This part of the report searches for the biaxial strain in the (0001) plane that gives FePd (NiAs type) a Fermi velocity of 3.587 ×10⁵ m/s, within 0.040 ×10⁵ m/s, based on calculations with PBEsol in GPAW. Only the settings -2, -1, 0, +1 and +2 % were available for the runs.

A first run was made at 0 % and gave 3.771 ×10⁵ m/s. As the value so far is too high and one run gives no direction, a second calculation at -2 % was carried out, with the result 4.227 ×10⁵ m/s. The last two runs give a straight line that meets the target at roughly +0.8 %, and the run at the closest available setting, +1 %, gives 3.606 ×10⁵ m/s. This meets the target of 3.587 ×10⁵ m/s within the tolerance, which brought the search to an end.